Which biaxial strain in the (001) plane gives Mg4Te3Se (Cm) a mean nearest-neighbour distance of 2.7032 Å, within 0.0010 Å? Runs with PET-OMAD-S in UPET 0.3.1 are used to find it. Runs are available only at -1.5, 0, +1.5 and +3 %.

At +1.5 %, the first run gives 2.6932 Å.

So far the result is too low. Because stretching a crystal usually moves its atoms apart, the search moved to +3 %. That run gave 2.7028 Å. This meets the target. At +3 %, the value is 2.7028 Å.